For MgZn2CdS4 (P3m1), we seek the thickness of a film with (11-20) faces at which the band gap equals 2.616 eV within 0.030 eV, using revPBE calculations in GPAW. Before these calculations, all structures were relaxed with PBEsol. For reference, the available settings are 3.9, 5.9, 7.8 and 9.8 Å, and no others.

The first run, at 5.9 Å, gives 2.688 eV. The value is above the target, and a single run cannot tell the direction, so we try 3.9 Å next. The result is 3.190 eV. The value moved away from the target. We therefore turn to 7.8 Å, on the other side, which gives 2.603 eV. This lies within the tolerance, so the search ends after three runs.

Each run mentioned above is listed here, from first to last.

```
thickness (Å),band gap (eV)
5.9,2.688
3.9,3.190
7.8,2.603
```